Search among crystals of space group R-3m that contain oxygen for a crystal with the wanted formation energy

We search 10 crystals of space group R-3m that contain oxygen for a formation energy of -2.7038 eV/atom, within 0.0700 eV/atom, running RPA@r2SCAN in VASP 6.6.1 on a single candidate at each step. A relaxation with r2SCAN precedes these calculations and supplies the crystal structures.

Below, each candidate appears with its known mean atomic mass.

| candidate | mean atomic mass (u) |
|---|---|
| AgAuO2 | 84 |
| GaIn3Cd2O8 | 55 |
| LaSiO | 61 |
| VGaO2 | 38 |
| ScAgO2 | 46 |
| YCuO2 | 46 |
| CoPtO2 | 72 |
| Mg2AlGa3O8 | 29 |
| LaAgO2 | 70 |
| CoPdO2 | 49 |

Among crystals of space group R-3m that contain oxygen, a higher mean atomic mass mostly goes with a higher formation energy, according to earlier results. The search uses this to choose among the candidates.

1. First, we calculate VGaO2 and obtain -1.8396 eV/atom.
2. Too high, so we turn to Mg2AlGa3O8, whose mean atomic mass of 29 u is lower. It gives -2.6573 eV/atom.

With this result, the crystal matches the target, and the search finishes.